For HfO2 (Pca2_1), the strain along [100] under uniaxial stress is sought at which the volume per atom amounts to 11.21 Å³, with a tolerance of 0.01 Å³. Calculations with MACE-MPA-0 in MACE 0.3.16 serve to find it. The settings open to calculation are restricted to -0.5, 0, +0.5 and +1 %.

The first run, at 0 %, gives 11.25 Å³. The value obtained so far is too high. Since stretching a crystal usually gives it more volume, the next run is made at -0.5 %, which gives 11.21 Å³. This is within the tolerance, and the search ends.